# Volume per atom among crystals of space group Fmmm

Out of 8 crystals of space group Fmmm, which one has a volume per atom of 27.75 Å³ (within 0.40 Å³)? To find out, we calculated the volume per atom for the candidates one after the other, using rev-vdW-DF2 in VASP.

To guide the search, the table shows the known mean atomic mass of each candidate.

\begin{tabular}{lr}
\hline
candidate & mean atomic mass (u) \\
\hline
AuS2 & 87.0 \\
AuO2 & 76.3 \\
CoO2 & 30.3 \\
Sn & 118.7 \\
C & 12.0 \\
AuN2 & 75.0 \\
NiO2 & 30.2 \\
CuO2 & 31.8 \\
\hline
\end{tabular}

Earlier results for crystals of space group Fmmm show that those with a higher mean atomic mass mostly have a larger volume per atom. We used this to guide which candidate to try. The first candidate is AuN2, and its volume per atom comes out as 15.38 Å³. The result is too low. Sn, with a mean atomic mass of 118.7 u, is a candidate with a higher mean atomic mass, and it gives 27.50 Å³. This crystal fits the target of 27.75 Å³, and the search ends after two runs.